# Search among films with (010) faces that contain silicon for a specified ionisation energy

An ionisation energy of 1.934 eV, within 0.100 eV, was sought among 12 films with (010) faces that contain silicon by calculating one candidate at a time with PBEsol in SIESTA 5.4.2. For each candidate, the band gap is known from previous calculations and is shown in the table below.

| candidate | crystal structure | film | band gap (eV) |
|---|---|---|---|
| SiGeO4(010) | Cmmm | 9.2 Å | 1.9 |
| Si3Ge3SnC(010) | Cm | 3.8 Å | 0.7 |
| SiO2(010) | Pna2_1 | 14.1 Å | 4.0 |
| Si5Ge(010) | Imm2 | 11.6 Å, H-capped | 0.9 |
| Si2GeN4(010) | P2_1/m | 7.4 Å | 1.0 |
| SnSiO4(010) | – | 9 Å, O at the surface | 1.8 |
| SiSnSO3(010) | – | 9 Å, S at the surface | 1.0 |
| SiSe2O6(010) | P2_1/c | 6.5 Å | 2.3 |
| Mg2SiO4(010) | Pbam | 4.4 Å | 2.9 |
| Sr2Si(010) | Pnma | 10.3 Å | 0.5 |
| SiSnSeO3(010) | – | 9 Å, Se at the surface | 0.7 |
| Ge2SiN4(010) | P2_1/m | 7.6 Å | 0.9 |

The selection was guided by earlier results for films with (010) faces that contain silicon, in which a larger band gap is mostly accompanied by a higher ionisation energy.

The search was begun with Si2GeN4(010), for which 5.758 eV was obtained. As the value exceeded the target, Sr2Si(010), whose band gap is smaller at 0.5 eV, was calculated next and gave 1.906 eV. With this, the sought crystal was found after two runs in total.